### Finding the thickness of a film with (110) faces that gives LaSO (Cmce) the wanted ionisation energy

We want the thickness of a film with (110) faces at which LaSO (Cmce) has an ionisation energy of 4.181 eV, within 0.020 eV. The calculations for this are done with r2SCAN in VASP 6.6.1. We can only run the calculations at the following settings: 5.4, 8, 10.7 and 13.4 Å. Values in between are not available.

The calculation at 8 Å comes first and gives 3.935 eV.

The result is too low, but a single run does not show which way to move. A second run at 10.7 Å gives 3.809 eV.

Since the value moved away from the target, the next run is at 5.4 Å instead, on the other side. It gives 4.180 eV.

This is close enough to 4.181 eV: 5.4 Å gives 4.180 eV. In total, we made three runs.